### Finding the strain along [001] under uniaxial stress that brings AgCl (rock salt) to a chosen transverse strain

This search asks which strain along [001] under uniaxial stress gives AgCl (rock salt) a transverse strain of -0.7 %, to within 0.1 %. Each step is a MACE-MPA-0 calculation in MACE. Only the settings -1.6, -0.8, +0.8 and +1.6 % are available for calculation.

At +0.8 %, the calculation returns -0.4 %. The current value is too high. It is known that a crystal that is stretched in one direction usually shrinks across it, so the search shifts to +1.6 % and finds -0.7 %. The value falls inside the tolerance around the target, which ends the search after two runs.